# Minimum direct gap of Al5GaAs3P3 (Cm) versus biaxial strain in the (001) plane: search for a target value

The minimum direct gap of Al5GaAs3P3 (Cm) should reach 1.711 eV, within 0.005 eV. The biaxial strain in the (001) plane needed for this is found by PBE calculations in SIESTA. Results can be obtained for -1, 0, +1 and +2 %, but not for intermediate or other settings.

We start at 0 % and obtain 1.695 eV.

Since the value is too low and one point gives no direction, +2 % is tried next, giving 1.503 eV.

Going the other way, a run at -1 % yields 1.708 eV.

At -1 %, with 1.708 eV, the target is met. In total, three runs were needed.

The runs, listed in the order in which they were made:

| strain (%) | minimum direct gap (eV) |
|---|---|
| 0 | 1.695 |
| 2 | 1.503 |
| -1 | 1.708 |